Of 14 crystals of space group R3m that contain phosphorus, one is sought whose elastic constant C11 comes to 133 GPa, within 4 GPa. Each candidate is calculated in turn with SevenNet-l3i5 in SevenNet 0.13.0. The mean nearest-neighbour distance of each candidate is known from earlier calculations and is listed below.

\begin{tabular}{lr}
\hline
candidate & mean nearest-neighbour distance (Å) \\
\hline
Ga2In2Sb3P & 2.62 \\
GaB3Sb2P2 & 2.11 \\
Al4InP5 & 2.39 \\
Ga5SbAs3P & 2.47 \\
Al4GaSb3P2 & 2.52 \\
CdGeAsP & 2.44 \\
AlGaSbP & 2.47 \\
Al8Sb3AsP4 & 2.46 \\
Al5AsP4 & 2.39 \\
AlIn4P5 & 2.51 \\
In5SbAs3P & 2.67 \\
AlBP2 & 2.06 \\
Al5SbAs3P & 2.48 \\
GaIn3Sb2P2 & 2.65 \\
\hline
\end{tabular}

The search is guided by a trend seen in earlier results for crystals of space group R3m that contain phosphorus: where the mean nearest-neighbour distance is larger, the elastic constant C11 is mostly lower.

First comes AlGaSbP. Its elastic constant C11 is 87 GPa.

The value is too low. With a smaller mean nearest-neighbour distance of 2.11 Å, GaB3Sb2P2 is next and gives 174 GPa.

The result is too high. A crystal with a larger mean nearest-neighbour distance follows, Al4InP5 at 2.39 Å, and gives 132 GPa.

This crystal meets the target of 133 GPa within the tolerance and is the one that was looked for.